### On the biaxial strain in the (0001) plane required for a chosen minimum direct gap in GaN (wurtzite)

At which biaxial strain in the (0001) plane does the minimum direct gap of GaN (wurtzite) reach 2.693 eV, within 0.030 eV? Calculations with GLLB-SC in GPAW are used to find out. All structures had been relaxed with PBEsol before these calculations. No setting other than 0, +1, +2 and +3 % is available for a run.

Run one is made at 0 % and gives 3.227 eV. A value too high at the extreme setting leaves settings on one side only. Of these, +2 % comes next. Its result is 2.885 eV. A linear estimate from the last two results puts the target near +3.1 %. The closest setting available, +3 %, gives 2.706 eV. The search ends here, after three runs. The result is within the tolerance.